I searched for the biaxial strain in the (001) plane at which the mean nearest-neighbour distance of C (diamond) is 1.558 Å, give or take 0.002 Å, using PBEsol in GPAW. Runs are possible at 0, +1.2, +2.4 and +3.6 % and at no setting in between.

The first run, at +3.6 %, gave 1.570 Å. With the current value too high, and given that stretching a crystal usually moves its atoms apart, the sensible next step was +2.4 %. It produced 1.559 Å. Since that falls inside the tolerance, no further runs were needed. In total it took two runs.